### Tuning Nb6CoRh (Pm-3) to a wanted Young's modulus by varying the share of Nb replaced by V

At what share of Nb replaced by V does Nb6CoRh (Pm-3) reach a Young's modulus of 277.48 GPa, to within 3.00 GPa? Calculations with r2SCAN in the unnamed plane-wave code can settle this. The settings available are 0, 16.7, 50, 83.3 and 100 %. No other values can be run.

I started at 16.7 %, which gives 239.41 GPa.

This falls short of the target. To find out which way to move, the next run is at 83.3 %, and it comes out at 275.87 GPa. The result is within the tolerance around the target, which ends the search after two runs.